Suppose an electronic permittivity of 5.4 is required, within 0.1. Which of 12 crystals that contain sulfur provides it? We calculate candidates one at a time, using the unnamed code with r2SCAN. From earlier calculations we already have the band gap for every candidate:

| candidate | band gap (eV) |
|---|---|
| Na2CuPS4 (I-4) | 2.457 |
| AlAuS2 (P6_3/mmc) | 1.967 |
| In2TeS (Pmn2_1) | 1.458 |
| Na2SO4 (Fddd) | 5.938 |
| Ba2HfS4 (I4/mmm) | 1.178 |
| CdSbS2Br (C2/m) | 1.861 |
| GeSn3Se2S6 (P1) | 2.212 |
| Mg6SeS5 (P-62m) | 3.870 |
| Sc2CuAgS4 (I-42m) | 1.608 |
| MgZnSeS (Cc) | 2.922 |
| LiGaS2 (I-42d) | 3.626 |
| MgZn4S4O (Imm2) | 2.169 |

Here we rely on earlier results for crystals that contain sulfur, in which a larger band gap mostly goes together with a lower electronic permittivity.

For Sc2CuAgS4, the first candidate, the result is 6.8. To bring the value down, Na2CuPS4 is calculated (band gap 2.457 eV, larger): 5.0. Drawing a straight line through the last two points suggests a band gap of roughly 2.268 eV. We take GeSn3Se2S6, with 2.212 eV, and obtain 5.4. That result matches the target of 5.4, and the search stops after three runs.